Here we look for a crystal among 10 crystals that contain phosphorus with a maximum zone-centre phonon frequency without LO shift of 348 cm⁻¹, within 10 cm⁻¹, calculating the maximum zone-centre phonon frequency without LO shift with PET-OMat-S+D3(BJ) in UPET candidate by candidate.

Below is the mean atomic mass of each candidate, known beforehand.

| candidate | mean atomic mass (u) |
|---|---|
| PI3 (P6_3) | 103 |
| TaPBr8 (P2/m) | 85 |
| Al3Ga2InP6 (Pm) | 43 |
| BaMg2AsP (P4mm) | 58 |
| Ga2AsP (P-4m2) | 61 |
| Al2InBP4 (Pm) | 38 |
| Ga2In3P5 (C2) | 64 |
| Ga5InP6 (P3m1) | 54 |
| GaB3P2N2 (Imm2) | 24 |
| Al2GaSbP2 (I-4m2) | 51 |

As a guide, earlier results show that crystals that contain phosphorus with a higher mean atomic mass mostly have a lower maximum zone-centre phonon frequency without LO shift.

First up is BaMg2AsP, with a result of 379 cm⁻¹. Too high. Moving to a higher mean atomic mass, the next choice is Ga2AsP (61 u), which yields 347 cm⁻¹. This crystal is within the tolerance, and the search is complete.